## Choosing biaxial strain in the (010) plane to set the strain normal to the plane of ZnPdO2 (Pmna)

Using PBE in SIESTA, I look for the biaxial strain in the (010) plane at which ZnPdO2 (Pmna) reaches a strain normal to the plane of −1.553 %, within 0.300 %. Runs are available at -2, -1, +1 and +2 % and at no other settings.

I start at −1 % and obtain 1.625 %. The value so far is too high. Since a crystal that is stretched in a plane usually gets thinner across it, I moved to +2 %, which gives −3.339 %.

The linear estimate from the last two runs is about +0.9 %. I run the closest setting, +1 %, and get −1.691 %. It matches the target of −1.553 % within the tolerance. Search complete.